Goal: find the biaxial strain in the (001) plane at which Sr2HfRuO6 (C2/m) has a volume per atom of 13.56 Å³, within 0.03 Å³. We use MACE-MPA-0 calculations in MACE. The data set covers -2, -1, 0, +1 and +2 % and no other settings.

The search begins at 0 %, with a result of 13.27 Å³. The last value was too low. It is known that stretching a crystal usually gives it more volume. The next run therefore uses +1 %, and the result is 13.41 Å³.

By a straight line through the last two points, the target lies at about +2.1 %. Nearest setting: +2 %. Result: 13.54 Å³. That is within the tolerance. In total the search took three runs.

The runs are listed here in the order they were made.

| strain (%) | volume per atom (Å³) |
|---|---|
| 0 | 13.27 |
| 1 | 13.41 |
| 2 | 13.54 |